For Si6GeSnC6 (R3m), we search for the strain along [11-20] under uniaxial stress at which the density equals 4.138 g/cm³ within 0.005 g/cm³. All runs use PBE in the unnamed plane-wave code. Only -2, -1, 0, +1 and +2 % are available as settings for the runs.

A first run at 0 % returns 4.114 g/cm³.

The current result is too low. We use the fact that stretching a crystal usually lowers its density and choose -2 % as the next setting. This run gives 4.167 g/cm³.

The linear estimate from the last two runs points to about -0.9 %. We run at -1 %, the closest available setting, and obtain 4.141 g/cm³.

This matches the target 4.138 g/cm³ within the tolerance, so no further run is needed. The search uses three runs.